This study searches for the strain along [001] under uniaxial stress that brings the volume per atom of LiF (rock salt) to 8.057 Å³, to within 0.006 Å³, using PBEsol calculations in VASP. Only the settings 0, +1, +2 and +3 % were available for the runs.

We start at +2 %, where the calculation yields 8.099 Å³. At this point the result is too high. It is known that stretching a crystal usually gives it more volume. This points the search toward 0 %, where the value is 8.018 Å³. A straight line through the last two runs reaches the target at about +1.0 %. The nearest available setting is +1 %, which gives 8.058 Å³. The result lies within the tolerance, and the search is complete after three runs.

The table below lists all runs described above, in the order in which they were made.

```json
[
  {"strain (%)": 2, "volume per atom (Å³)": 8.099},
  {"strain (%)": 0, "volume per atom (Å³)": 8.018},
  {"strain (%)": 1, "volume per atom (Å³)": 8.058}
]
```